For K2SnPbBr6 (P4/mmm), the pressure is varied until the volume per atom reaches 38.079 Å³, within 0.200 Å³. Each value comes from PBE in VASP. Only the settings 0, 0.5, 1 and 2 GPa are available for runs.

At 0 GPa, the calculation gives 41.556 Å³. The value so far is too high. Since pressure lowers the volume per atom, the next setting is 1 GPa, which gives 39.638 Å³.

A straight line through the last two runs reaches the target at about 1.81 GPa. The nearest available setting is 2 GPa, which gives 38.128 Å³. That is close enough to the target of 38.079 Å³, and no further runs are needed.